We want the share of In replaced by Ga at which the lattice parameter c of AlIn3O6 (R3) reaches 14.3007 Å, within 0.0400 Å. MACE-MPA-0 calculations in MACE 0.3.16 answer this. The runs exist for 0, 33.3, 66.7 and 100 %, and for no other settings.

We start at 100 %. The result is 13.4427 Å. With the first run placed at the extreme end of the range and its result too low, the search could only move in one direction. 33.3 % was therefore tried next, giving 13.8112 Å. The direction is right, the step too short. At 0 % the result is 14.2743 Å. We are within the tolerance now, and the search stops after three runs.

Read the table from top to bottom to follow the runs as they happened.

```
share replaced (%)    c (Å)
100                 13.4427
33.3                13.8112
0                   14.2743
```